Adjusting the number of layers until As2Te3 (C2/m) has the required minimum direct gap

Which number of layers puts the minimum direct gap of As2Te3 (C2/m) at 1.01 eV, within 0.02 eV? Calculations with r2SCAN+D3(BJ) in VASP 6.6.1 settle it. Relaxation was done separately, with PBE+D3(BJ). Runs are only available at 1, 2, 3 and 4 layers.

Starting at 4 layers: 0.58 eV. The value from the first run, at the edge of the available settings, is too low. That leaves one direction only, and 2 layers gives 0.67 eV. That moved the right way but too little. At 1 layer I get 1.01 eV. That is close enough, so the search stops after three runs.